### Searching crystals of space group Pmm2 for a wanted formation energy

Here it is shown how one of 13 crystals of space group Pmm2 can be found with a formation energy within 0.0900 eV/atom of -0.6168 eV/atom. Each calculation is made with PBEsol in SIESTA and covers a single candidate.

The mean atomic mass of each candidate is already known and is listed in the following table.

\begin{tabular}{lr}
\hline
candidate & mean atomic mass (u) \\
\hline
GaInBiAs & 117 \\
Ti3NbSi8 & 38 \\
Zn3Pt3Sb2 & 128 \\
VGeSnC & 64 \\
AgPd2Sn & 110 \\
ZnCdHg2Te4 & 136 \\
GaAg6Bi & 116 \\
AlGa3As3N & 59 \\
NaScZr2O6 & 35 \\
Sc6AlInN8 & 33 \\
AlNi2Cu3AgSn & 70 \\
HfSnPb2O6 & 81 \\
AlInSbAs & 85 \\
\hline
\end{tabular}

The choice of candidates can be guided by earlier results for crystals of space group Pmm2. In those, the formation energy was mostly higher when the mean atomic mass was higher. The calculation is first made for GaAg6Bi, giving 0.0945 eV/atom. The result lies above the target. For this reason AlInSbAs is taken next, as its mean atomic mass is lower (85 u). A value of -0.1878 eV/atom is obtained. The next candidate is chosen with a straight line through the last two results, which meets the target at a mean atomic mass of about 38 u. This is closest to Ti3NbSi8 (38 u), which gives -0.6497 eV/atom. This crystal is therefore the one that was looked for, and the search is complete.